Looking through crystals that contain gallium for the band gap we are after

The search runs over 13 crystals that contain gallium. The target band gap is 1.46 eV, within 0.20 eV. One candidate at a time gets a PBE+D4 calculation in VASP. Before these calculations, the crystal structures had been relaxed. The method for that was PBEsol.

The mean atomic mass is available for all candidates. Here are the values:

<table>
<tr><th>candidate</th><th>mean atomic mass (u)</th></tr>
<tr><td>GaP (zinc blende)</td><td>50</td></tr>
<tr><td>Ga2Se3 (P6_122)</td><td>75</td></tr>
<tr><td>GaInSb2 (P-4m2)</td><td>107</td></tr>
<tr><td>Al2Ga (C2/c)</td><td>41</td></tr>
<tr><td>GaInSb2 (R-3m)</td><td>107</td></tr>
<tr><td>Ga4AgAu (Pmn2_1)</td><td>97</td></tr>
<tr><td>Cs2KGaCl6 (F-43m)</td><td>59</td></tr>
<tr><td>Al2GaInO6 (Cm)</td><td>33</td></tr>
<tr><td>GaCdBiS4 (I-4)</td><td>74</td></tr>
<tr><td>Cs3GaCl6 (Fm-3m)</td><td>68</td></tr>
<tr><td>Ga2O3 (R-3c)</td><td>37</td></tr>
<tr><td>GaBi (zinc blende)</td><td>139</td></tr>
<tr><td>BaGaAg2 (R-3m)</td><td>106</td></tr>
</table>

We can lean on earlier results for crystals that contain gallium. In those, the band gap is mostly smaller where the mean atomic mass is higher. So we pick candidates with that in mind.

We start with Cs2KGaCl6. The result is 3.82 eV. Above target. We go to GaInSb2 (P-4m2), with its higher mean atomic mass of 107 u, and get 0.00 eV. Draw a straight line through the last two results. It puts the target at a mean atomic mass of about 89 u. Of the crystals left, Ga4AgAu comes nearest, at 97 u. It gives 0.00 eV. That is too low. So we want a crystal whose mean atomic mass is lower. We take Cs3GaCl6, with a mean atomic mass of 68 u. It gives 3.81 eV. The last two results define a straight line. That line reaches the target near a mean atomic mass of 86 u. So we take Ga2Se3, at 75 u, and get 1.15 eV. Fit a line through the two latest results. It suggests a mean atomic mass of roughly 74 u. Among the rest, GaCdBiS4 is closest with 74 u. That gives 1.47 eV. This is close enough to 1.46 eV. So this crystal is the one we wanted.